The question here is at which strain along [0001] under uniaxial stress the band gap of Ga2O3 (R-3c) reaches 2.66 eV, within 0.01 eV. We answer it with calculations using LDA in CP2K 2026.2. The structures used here are not relaxed with the same method. They were relaxed earlier with r2SCAN. Keep in mind that runs exist for -2, -1, 0, +1 and +2 % only.

A first calculation at 0 % yields 2.60 eV. This value is too low. With only one run we cannot tell in which direction to move, so we try −1 % next and get 2.64 eV.

That moved in the right direction but fell short, so we go on to −2 % and get 2.66 eV. This is within the tolerance, so the search stops here.